# Search over pressure for a prescribed lattice parameter b of Zr2TiSe5S (Cm)

The pressure is varied until the lattice parameter b of Zr2TiSe5S (Cm) equals 3.5995 Å to within 0.0040 Å. Each run is a calculation with PBE+D3(BJ) in VASP. Runs can be carried out at 0, 1, 2 and 4 GPa only.

The search begins at 0 GPa, where the result is 3.6409 Å.

At this stage the result is too high. It is known that pressure usually shortens the lattice parameters. The search therefore moves to 1 GPa, where the calculated value is 3.6199 Å.

Fitting a straight line to the two most recent runs gives an estimate of about 2.0 GPa. The nearest setting that can be used is 2 GPa, where the result is 3.6004 Å.

As this lies within the tolerance, the search terminates here.